Selection from films with (100) faces by ionisation energy

Here the question is which of 12 films with (100) faces reaches an ionisation energy of 5.1 eV within 0.1 eV, answered by calculating one candidate at a time with PBEsol in VASP.

For reference, the table below lists the band gap of all candidates, taken from earlier calculations.

\begin{tabular}{lrrr}
\hline
candidate & crystal structure & film & band gap (eV) \\
\hline
SiO2(100) & rutile & 18.9 Å & 4.65 \\
ScAl3O6(100) & – & 12 Å, Sc at the surface & 4.50 \\
Al5Sb2P3(100) & I-4m2 & 8.1 Å & 0.55 \\
Cd3Te2Se(100) & Imm2 & 6.8 Å & 1.50 \\
Ga3Bi2P(100) & Imm2 & 8.5 Å & 0.55 \\
Si5Sn(100) & I-4m2 & 4.0 Å, H-capped & 1.42 \\
ScTaO4(100) & Cmmm & 13.3 Å & 0.90 \\
Zr4As4C(100) & I4/mmm & 4.6 Å & 0.57 \\
KC(100) & Immm & 11.7 Å & 2.98 \\
ZrSiO4(100) & I-4m2 & 5.6 Å & 3.21 \\
Mg5ZnO6(100) & C2/m & 6.3 Å & 3.01 \\
In5P3N2(100) & Imm2 & 5.8 Å & 0.64 \\
\hline
\end{tabular}

Among films with (100) faces, a larger band gap has mostly gone with a higher ionisation energy in earlier results, and the choice of candidates follows this trend.

To begin, ZrSiO4(100) is taken, giving an ionisation energy of 5.9 eV.

Too high. A crystal with a smaller band gap is chosen, KC(100) (2.98 eV), and gives 3.8 eV.

Below target. Next is Mg5ZnO6(100), chosen for its larger band gap (3.01 eV), with the result 5.1 eV.

Hence this crystal is the one being looked for, and no further candidates need to be examined.